Runs with PBEsol in VASP are used to find the pressure at which Al2SiO5 (P-1) reaches a volume per atom of 9.03 Å³. A deviation of up to 0.01 Å³ is accepted. We can run at 0, 1.5, 3 and 4.5 GPa. No other settings are possible.

The search begins with a run at 0 GPa, which gives 9.25 Å³. So far the result is too high. Since pressure lowers the volume per atom, the next run uses 1.5 GPa. The result is 9.17 Å³.

Drawing a straight line through the last two results gives about 4.1 GPa. The nearest setting we can use is 4.5 GPa. There the value is 9.03 Å³. The tolerance is met, so the search ends. It took three runs in total.